## Candidates among crystals that contain zirconium with a prescribed effective hole mass

Which of 10 crystals that contain zirconium has an effective hole mass of 2.590 mₑ, within 0.050 mₑ? Candidates were calculated one after another with PBEsol in VASP.

Below, the candidates are listed together with their band gap, taken from earlier calculations.

| candidate | band gap (eV) |
|---|---|
| Zr3Hf3N8 (R-3m) | 0.62 |
| ZrHfTeSeS2 (C2) | 1.17 |
| ZrGeO3 (Pnma) | 2.07 |
| Ba3Zr2SnO9 (P4/mmm) | 2.72 |
| Zr2Zn2Cu3AgSe8 (C2) | 0.72 |
| Ba2Zr7O16 (R-3) | 3.77 |
| KLaZrSnO6 (P-42_1m) | 2.89 |
| MgZrTlIr (F-43m) | 0.68 |
| ZrTiCo2P2 (P-4m2) | 1.15 |
| ZrHf3O8 (Immm) | 3.74 |

For crystals that contain zirconium, earlier results indicate that the effective hole mass is mostly larger where the band gap is larger. This served as a guide in the search. The first candidate, ZrGeO3, gives an effective hole mass of 1.696 mₑ. Being too low, the value calls for a larger band gap. For Ba2Zr7O16, with 3.77 eV, the result is 2.598 mₑ. Ba2Zr7O16 meets the target with 2.598 mₑ, after two runs.